Question: at which biaxial strain in the (010) plane does the mean nearest-neighbour distance of Ga2BAs3 (Imm2) reach 2.2070 Å, within 0.0010 Å? Calculations with PBE in GPAW are used to answer it. Runs are available only at -3, -2, -1 and 0 %.

Run 1 was made at 0 % and gave 2.2358 Å. At this stage the value is too high. Given that stretching a crystal usually moves its atoms apart, -1 % is the setting to try. It returns 2.2257 Å. From the last two points, a linear estimate places the target at about -2.9 %. The run at -3 %, the closest setting, returns 2.2068 Å. This lies within tolerance of the target of 2.2070 Å, and the search ends after three runs.